The aim is to find, among 8 crystals of space group P1, one with a volume per atom of 23.63 Å³ (tolerance 0.70 Å³). Each candidate is calculated in turn with PBE+D3(BJ) in VASP 6.6.1.

The mean atomic mass of each candidate is already known:

| candidate | mean atomic mass (u) |
|---|---|
| HfTiBrCl7 | 55.4 |
| TeSe5 | 87.1 |
| YTaBr2Cl6 | 64.2 |
| Li4H4SeSO10 | 15.1 |
| In2Sb2Te5S | 114.3 |
| SbAsP2 | 64.7 |
| NbWMo2O8 | 49.7 |
| SbAs3P4 | 58.8 |

In crystals of space group P1, the mean atomic mass and volume per atom have mostly moved together in earlier results: a higher mean atomic mass, a larger volume per atom. That is used to pick the next candidate.

The calculated volume per atom of YTaBr2Cl6, the first candidate, is 29.32 Å³. Too high, so next a crystal with a lower mean atomic mass: NbWMo2O8 (49.7 u), which gives 11.64 Å³. A linear estimate through the last two runs gives about 59.5 u in mean atomic mass. The closest candidate not yet run is SbAs3P4, at 58.8 u. It gives 20.49 Å³. Nothing found. Going by the data collected and the rule the search follows, the window for mean atomic mass is 58.8 u to 64.2 u, and no remaining candidate sits inside it. The nearest value came from SbAs3P4: 20.49 Å³.